### Which of the crystals that contain silicon meets the density of states near the Fermi level requirement

This memo describes a search among 17 crystals that contain silicon for a crystal whose density of states near the Fermi level is 0.49 states/eV per atom, within 0.01 states/eV per atom. Each candidate is calculated in turn with rev-vdW-DF2 in Quantum ESPRESSO. The known mean atomic mass of all candidates is listed below.

```
candidate           mean atomic mass (u)
CdSiNCl (P3m1)                      47.5
SiSn4C3 (P3m1)                      67.4
Si3Sn2Pb2C3 (P3m1)                  77.2
Ti2Si3C5 (R3m)                      24.0
TaSi3SnC3 (R3m)                     52.5
Si4GeC3 (R3m)                       27.6
SiGe3C2 (P3m1)                      45.0
Si2GeSnC2 (P3m1)                    45.3
SiGe2C (P-6m2)                      46.3
ZnSiTe3 (R3m)                       95.3
Si2Ge3C3 (P3m1)                     38.8
SiSI2 (C2/m)                        78.5
SiPb3C2 (P3m1)                     112.3
Si4GeC5 (R3m)                       24.5
CdSiSe2 (P-6m2)                     74.6
CdSiO2 (P-6m2)                      43.1
SiPbBi2 (R3m)                      163.3
```

Since earlier results for crystals that contain silicon mostly pair a higher mean atomic mass with a higher density of states near the Fermi level, the mean atomic mass of each candidate serves as a guide to its density of states near the Fermi level.

The first candidate is Si2GeSnC2, and its density of states near the Fermi level comes out at 0.31 states/eV per atom. Since the value is too low, the next choice is ZnSiTe3, with a higher mean atomic mass of 95.3 u. The result is 0.49 states/eV per atom. This is the crystal the search was looking for.